## A target shear modulus among crystals that contain bromine

This search goes through 11 crystals that contain bromine one at a time, calculating the shear modulus with r2SCAN in VASP, until one reaches 10 GPa within 1 GPa.

The table gives the formation energy of each candidate, taken from earlier calculations.

```
candidate	structure	formation energy (eV/atom)
Sr3AsBr3	Pm-3m	-2.1920
AgBr	rock salt	-0.5417
KSn2AsBr2	P-6m2	-0.8308
TlPbBr3	cubic perovskite	-1.0439
CsGeBr3	cubic perovskite	-1.3398
Ca3AsBr3	Pm-3m	-2.1272
RbBrO3	R3m	-0.7442
KTlBr2	P-3m1	-1.5503
KBr	CsCl type	-2.0271
SrCa2AsBr3	P4/mmm	-2.1305
Ag4Br3Cl	P-43m	-0.5250
```

Earlier results for crystals that contain bromine suggest that the shear modulus is mostly lower where the formation energy is higher, and the search uses this as a guide.

The first candidate is Ca3AsBr3, with a shear modulus of 26 GPa.

Above the target, hence a higher formation energy: RbBrO3, with -0.7442 eV/atom, gives 15 GPa.

That is too high, so next is a crystal with a higher formation energy: Ag4Br3Cl, at -0.5250 eV/atom. It gives 2 GPa.

A straight line through the last two results puts the target at a formation energy of about -0.6599 eV/atom. Of those left, AgBr comes nearest (-0.5417 eV/atom), and it gives 10 GPa.

This meets the target of 10 GPa, so it is the crystal in question.